The band gap of 12 crystals that contain strontium is calculated one by one with HSE06@PBE in GPAW until one comes to 5.3 eV within 0.2 eV. All crystal structures are those relaxed with PBE before the present runs. The mean atomic mass is already known for each candidate:

```
candidate	mean atomic mass (u)
SrSnBi2O6 (R32)	72.03
K5Sr2As3 (I4/mmm)	59.55
Sr2NbGaO6 (Fm-3m)	43.39
SrAg4PbO4 (C2)	79.03
Sr2YSbO6 (I4/m)	48.19
Sr3BiP (P-6m2)	100.56
Sr3ZrSn2O9 (Cmmm)	49.03
Ba2SrZr3O9 (P-3m1)	52.00
CsSrI2Cl (Pm)	101.96
SrCaTeS (R3m)	71.84
SrGaSnH (P3m1)	69.27
Sr2TaGaO6 (I4/m)	52.19
```

Among crystals that contain strontium, a higher mean atomic mass has mostly gone with a smaller band gap in earlier results. The choice of the next candidate relies on this, within crystals that contain strontium only.

Starting with SrSnBi2O6, the calculated band gap is 1.5 eV.

This is too low, so a crystal with a lower mean atomic mass is next: Sr2NbGaO6, with 43.39 u. It gives 5.3 eV.

This crystal is the one that was looked for. No further candidates are checked.